CdS (P6_3mc): search over pressure for a target lattice parameter c

Task: find the pressure at which the lattice parameter c of CdS (P6_3mc) reached 33.9134 Å, within 0.0400 Å. Calculations were run with PET-MAD-S 1.6 in UPET. Only the settings 0, 1.5, 3 and 4.5 GPa were available for runs.

Run 1 was made at 1.5 GPa and gave 33.6373 Å. The value so far was too low. Since pressure usually shortens the lattice parameters, the next run used 0 GPa, on the side this pointed to, and gave 33.9063 Å. The result lay within the tolerance, so the search stopped there.